Choice of biaxial strain in the (100) plane for a target density of Sc2Ge2O7 (C2/m)

Target: a density of 4.25 g/cm³ for Sc2Ge2O7 (C2/m), within 0.01 g/cm³. The biaxial strain in the (100) plane is varied, and each run is calculated with PBEsol in the unnamed code. Results can be obtained for -1.5, -0.75, 0, +0.75 and +1.5 %, but not for intermediate or other settings.

The first run, at 0 %, gives 4.22 g/cm³. As the value is too low and stretching a crystal usually lowers its density, the next run uses -1.5 %. The result is 4.28 g/cm³. A straight line through the last two runs reaches the target at about -0.75 %. The nearest available setting, -0.75 %, gives 4.25 g/cm³. This lies within the tolerance, and the search is complete.